## Setting the volume per atom of CoPt2 (I4/mmm) by biaxial strain in the (001) plane

We looked for the biaxial strain in the (001) plane that brings the volume per atom of CoPt2 (I4/mmm) to 14.11 Å³ (tolerance 0.01 Å³), calculating with MEAM in LAMMPS 22 Jul 2025. Calculations can only be run at the following settings: -1, 0, +1 and +2 %.

The first run, at 0 %, gives 14.03 Å³. The current value is too low. As stretching a crystal usually gives it more volume, +2 % is the sensible next step, and it gives 14.20 Å³. From the last two runs, a linear estimate gives roughly +0.9 %. The run at +1 %, the closest available, yields 14.11 Å³. This is close enough to 14.11 Å³, and the search ends after three runs.